Which of 11 crystals of space group Im-3m has an elastic constant C11 of 191 GPa, within 6 GPa? We calculate the elastic constant C11 with PET-OMat-S in UPET, one candidate at a time. From earlier calculations, we already know the formation energy of each candidate. They are listed here.

| candidate | formation energy (eV/atom) |
|---|---|
| Ag5W3 | 1.033 |
| Mg7Pd3 | -0.418 |
| Cd7Pd3 | -0.202 |
| Al7Pd3 | -0.547 |
| Ti4Ni7Ge6 | -0.512 |
| Zr4Ni7Ge6 | -0.626 |
| Hf4Ni7Ge6 | -0.577 |
| Ti4Pd7Ge6 | -0.524 |
| Zr4Pt7Ge6 | -0.716 |
| Y3ScRh4 | -0.854 |
| Mn3Ni5 | -0.034 |

Among crystals of space group Im-3m, earlier results show that the elastic constant C11 is mostly lower when the formation energy is higher. This guides our choice of candidate.

First up is Cd7Pd3, for which we obtain 79 GPa. We are below the target, so we go to Y3ScRh4, whose formation energy of -0.854 eV/atom is lower. This gives 195 GPa. This lies within the tolerance, so the search ends with this crystal.